Which of 14 crystals of space group Pm has a formation energy of -0.87 eV/atom, within 0.03 eV/atom? The formation energy is calculated with PBE+D3(BJ) in VASP 6.6.1, one candidate at a time.

The mean atomic mass of each candidate is already known and is listed below.

| candidate | mean atomic mass (u) |
|---|---|
| Pt3SnSe7S | 107.4 |
| ScVAs2Cl2 | 52.8 |
| TiSn3Se5S3 | 74.6 |
| WMo3Te2Se6 | 100.1 |
| ReMo3Te4S4 | 92.7 |
| Hf2Ti2BrN4Cl3 | 57.9 |
| TiPtSe2S2 | 77.5 |
| HfPt3Se5S3 | 104.6 |
| NbWS4 | 67.5 |
| Sn4Te3S5 | 84.8 |
| Mo2Sn2SeS7 | 61.1 |
| ScBiSb2Te6 | 126.3 |
| TaAlSe2S2 | 71.7 |
| PtSnSe3S | 97.1 |

Since earlier results for crystals of space group Pm mostly pair a higher mean atomic mass with a higher formation energy, the candidates are chosen accordingly.

The first candidate is HfPt3Se5S3, with a formation energy of -0.64 eV/atom. Being above the target, this calls for a lower mean atomic mass. ReMo3Te4S4, at 92.7 u, gives -0.50 eV/atom. Against the rule of thumb, the value for ReMo3Te4S4 departs from the target. The mean atomic mass is therefore only a partial guide, and the search continues. Being above the target, this calls for a lower mean atomic mass. TaAlSe2S2, at 71.7 u, gives -0.87 eV/atom. This crystal meets the target of -0.87 eV/atom within the tolerance, and the search stops.